Task: among 14 crystals of three elements, find one with a band gap of 5.815 eV, within 0.200 eV. Each candidate is calculated separately with GLLB-SC in GPAW 26.7.0. Structures were not relaxed with the method used here but earlier, with rev-vdW-DF2. The mean atomic mass of each candidate is already known and is listed below:

```json
[
  {"candidate": "WTeS (P-3m1)", "mean atomic mass (u)": 114.50},
  {"candidate": "GeBi4Te7 (P-3m1)", "mean atomic mass (u)": 150.15},
  {"candidate": "SrSnS3 (R3m)", "mean atomic mass (u)": 60.50},
  {"candidate": "Sb2TeSe2 (R3m)", "mean atomic mass (u)": 105.81},
  {"candidate": "B8SbN7 (Fmm2)", "mean atomic mass (u)": 19.14},
  {"candidate": "Bi2Te2Se (R3m)", "mean atomic mass (u)": 150.43},
  {"candidate": "SnPbBr4 (C2/m)", "mean atomic mass (u)": 107.59},
  {"candidate": "AlBN2 (Amm2)", "mean atomic mass (u)": 16.45},
  {"candidate": "ZnSnO2 (Aem2)", "mean atomic mass (u)": 54.02},
  {"candidate": "LiHO (P4/nmm)", "mean atomic mass (u)": 7.98},
  {"candidate": "Ge2BrN (Pmn2_1)", "mean atomic mass (u)": 59.79},
  {"candidate": "BaSnF4 (P4/nmm)", "mean atomic mass (u)": 55.34},
  {"candidate": "InB7N8 (Amm2)", "mean atomic mass (u)": 18.91},
  {"candidate": "Ge2NCl (Pmn2_1)", "mean atomic mass (u)": 48.68}
]
```

Among crystals of three elements, earlier results show that a higher mean atomic mass mostly goes with a smaller band gap. We use this to choose the next candidate. As a first candidate, LiHO gives 8.175 eV. Too high. A higher mean atomic mass is needed, so BaSnF4 (55.34 u) is next, giving 5.710 eV. Here the search ends, since this is the crystal we wanted.